Using PBE+D3(BJ) in GPAW, we search for the pressure that gives ZrSnS4 (P2/m) a mean nearest-neighbour distance of 2.5515 Å, within 0.0006 Å. The settings available for the runs were 0, 0.5, 1, 1.5 and 2 GPa, and no others.

The search begins at 0 GPa, with a result of 2.5546 Å. The value so far is too high. Since pressure usually brings the atoms closer together, the next setting should lie on the side that corrects this, so we try 1 GPa, which gives 2.5483 Å. A straight line through the last two runs reaches the target at about 0.49 GPa. The nearest available setting is 0.5 GPa, which gives 2.5514 Å. With this result inside the tolerance, we can stop the search.